Our goal here is a lattice parameter c of 6.21 Å for Zr3HfS8 (P-42m), within 0.01 Å. We vary the pressure and calculate each setting with GFN1-xTB in tblite 0.8.0. The settings we can actually compute are 0, 1.5, 3 and 6 GPa, and that is the full list.

Running first at 0 GPa, we get 6.43 Å. Right now we are too high. Here the physics helps: pressure usually shortens the lattice parameters. That points us to 3 GPa, which gives 6.21 Å. Close enough: the result sits within the tolerance, so the search ends here.